How to tune the minimum direct gap of MgZnO2 (R-3m) through the strain along [0001] under uniaxial stress

Our goal is a minimum direct gap of 2.53 eV for MgZnO2 (R-3m), within 0.02 eV, and the setting we can change is the strain along [0001] under uniaxial stress. We find it by running PBE+D3(BJ) calculations in GPAW. The crystal structures used here were relaxed beforehand with a different method, PBE. The settings available to us are limited to 0, +1.5, +3 and +4.5 %, so the search has to stay within these values.

To start, we run the calculation at +4.5 %. It gives 2.41 eV. With +1.5 %, the next run gives 2.65 eV. We chose this setting because the first run, made at one end of the range, gave a value that was too low, which leaves only the settings on one side. A linear estimate from the last two runs puts the target at about +3.0 %. The nearest setting we can use is +3 %, which gives 2.53 eV. That result lies within the tolerance, and we can stop here. The search took three runs.